Search for the biaxial strain in the (001) plane that yields a target strain normal to the plane in Ga5In2N7 (I-4m2)

A target strain normal to the plane of -1.07 % for Ga5In2N7 (I-4m2), within 0.20 %, is approached by varying the biaxial strain in the (001) plane, with each run computed using SevenNet-0+D3(BJ) in SevenNet. No settings other than -1.6, -0.8, +0.8 and +1.6 % were available for the calculations.

The search is started at +1.6 %, where -1.97 % is obtained. +0.8 % was tried next, because the value so far was too low and a crystal that is stretched in a plane usually gets thinner across it. It gave -0.98 %. This result is within the tolerance, so the search was concluded.